To find which of 11 crystals that contain nitrogen reached a formation energy of -1.4180 eV/atom, within 0.0700 eV/atom, candidates were calculated singly with LDA in ABINIT 10.8.3. Earlier calculations had already given the volume per atom of each candidate, as listed below.

| candidate | volume per atom (Å³) |
|---|---|
| Hf2TaC2N (P-3m1) | 11.2 |
| AlN (wurtzite) | 10.1 |
| ScGa5N6 (P3m1) | 11.5 |
| InAlN2 (R3m) | 12.5 |
| BN (zinc blende) | 5.7 |
| In3P2N (I-4m2) | 21.0 |
| NbN (WC type) | 10.5 |
| YScAlN3 (P3m1) | 11.0 |
| YScInN3 (P3m1) | 12.3 |
| Ta2NbN3 (P-6m2) | 10.4 |
| Ga2InAs2N (P3m1) | 19.7 |

Among crystals that contain nitrogen, a larger volume per atom had mostly gone together with a higher formation energy in earlier results. The search made use of this.

1. The calculation for Ta2NbN3, the first candidate, gave -1.6181 eV/atom.
2. Too low, and the search moved to a larger volume per atom, choosing ScGa5N6 (11.5 Å³), which gave -0.9842 eV/atom.
3. A straight line through the last two results put the target at a volume per atom of about 10.7 Å³. Of the remaining candidates, NbN came nearest, with 10.5 Å³, and it gave -1.5844 eV/atom.
4. Joining the last two results with a straight line suggested a volume per atom near 10.8 Å³. YScAlN3, at 11.0 Å³, was the nearest remaining choice and gave -1.8776 eV/atom.
5. Contrary to the rule of thumb, YScAlN3 took the value further from the target. The volume per atom alone did not decide the outcome, and the search continued. With the result too low, the next pick was Hf2TaC2N, whose volume per atom was larger at 11.2 Å³. It gave -1.4123 eV/atom.

This was the crystal in question, since its value lay within the tolerance of the target.